The aim is to identify which of 9 crystals of space group Amm2 has a maximum zone-centre phonon frequency without LO shift of 349 cm⁻¹, within 40 cm⁻¹. The maximum zone-centre phonon frequency without LO shift is calculated for one candidate at a time, using GFN1-xTB in tblite.

Values of the mean nearest-neighbour distance from earlier calculations are available for each candidate and are shown in the table below.

```
candidate,mean nearest-neighbour distance (Å)
Si5Sn,2.43
ZrSi3C4,1.96
GaAl3As4,2.43
In4SbAsP2,2.62
GeSnC14,1.62
Si3PbC4,1.96
GaB5P2N4,1.58
TiSi3C4,1.93
HfSi3C4,1.95
```

In earlier results for crystals of space group Amm2, those with a larger mean nearest-neighbour distance have mostly shown a lower maximum zone-centre phonon frequency without LO shift. The search makes use of this relation when selecting candidates. The first candidate is GeSnC14, whose maximum zone-centre phonon frequency without LO shift comes out as 1235 cm⁻¹. Since the result exceeds the target, the next candidate should have a larger mean nearest-neighbour distance. In4SbAsP2, at 2.62 Å, is selected and yields 322 cm⁻¹. The value agrees with the target of 349 cm⁻¹ within the tolerance, so this crystal is the one being looked for.